Setting the volume per atom of Si3GeSn4 (Pmm2): a search over biaxial strain in the (010) plane

At which biaxial strain in the (010) plane does the volume per atom of Si3GeSn4 (Pmm2) reach 26.4 Å³, within 0.1 Å³? This is answered with PBEsol calculations in GPAW. Runs are available only at -2.4, -1.2, 0, +1.2 and +2.4 %.

Starting at 0 %, the calculation gives 27.2 Å³. The last result was too high. Given that stretching a crystal usually gives it more volume, -1.2 % is chosen next. It yields 26.8 Å³.

By a linear estimate the target lies at about -2.4 %. The next run is at the nearest available setting, -2.4 %: 26.4 Å³. The result lies within tolerance. Total: three runs.